The task is to find, among 15 sheets that contain vanadium, one with a work function of 4.57 eV (within 0.06 eV). Candidates are calculated one by one using PBE+D3(BJ) in GPAW 26.7.0.

From earlier calculations, we already know the mean nearest-neighbour distance of every candidate. The table lists them.

| candidate | form | mean nearest-neighbour distance (Å) |
|---|---|---|
| VOF | 2 layers | 1.97 |
| VSn2S6 | 2 layers | 2.45 |
| VSnS4 | single layer | 2.42 |
| VWS4 | single layer | 2.37 |
| TaVTe4 | 2 layers | 2.72 |
| VPt3Se8 | single layer | 2.52 |
| VSnSe4 | single layer | 2.55 |
| Zr2HfVSe8 | single layer | 2.60 |
| VInSe4 | single layer | 2.54 |
| VAlTe4 | 2 layers | 2.72 |
| VSeS | 2 layers | 2.39 |
| VTe2 | turned 180°, Te over Te | 2.68 |
| VPt2Se6 | single layer | 2.52 |
| VSn2Se4S2 | single layer | 2.54 |
| VPtTe2Se2 | 2 layers | 2.52 |

In earlier results for sheets that contain vanadium, the work function was mostly smaller where the mean nearest-neighbour distance was larger. This helps decide which candidate to try.

Candidate one is Zr2HfVSe8, which gives 5.49 eV.

The last result sits above the target. Next comes TaVTe4, with its larger mean nearest-neighbour distance of 2.72 Å, and it gives 4.50 eV.

Since the result is too low, we turn to VTe2, which has a smaller mean nearest-neighbour distance (2.68 Å). It gives 4.53 eV.

This crystal meets the target, and we stop.